Looking for the biaxial strain in the (100) plane that gives CrF2 (P2_1/c) a band gap of 0.82 eV (within 0.01 eV). Using PBE+D3(BJ) in the unnamed code. The available settings are -1.2, 0, +1.2 and +2.4 %. Nothing in between can be run.

First calculation at +2.4 % gives 0.68 eV.

The value from the first run was too low. That run was already at an end of the available settings. So the search moves to the one side left. Next is 0 %, with 0.81 eV. This is within the tolerance of the target. The search ends.